# The in-plane stress of ZnI2O6 (P2_1) as the biaxial strain in the (001) plane is varied

Using PET-MAD-S 1.6 in UPET 0.3.1, we searched for the biaxial strain in the (001) plane at which ZnI2O6 (P2_1) has an in-plane stress of 0.877 GPa, within 0.100 GPa. Only -1.5, -0.75, +0.75 and +1.5 % are available as settings for the runs.

The run at +0.75 % gives 0.467 GPa. The current result is too low. Because more stretching needs more tensile stress, the search moved to +1.5 %, which gave 0.891 GPa. This meets the target within the tolerance. The search required two runs. An interpolation between the runs places exactly 0.877 GPa at about +1.475 %.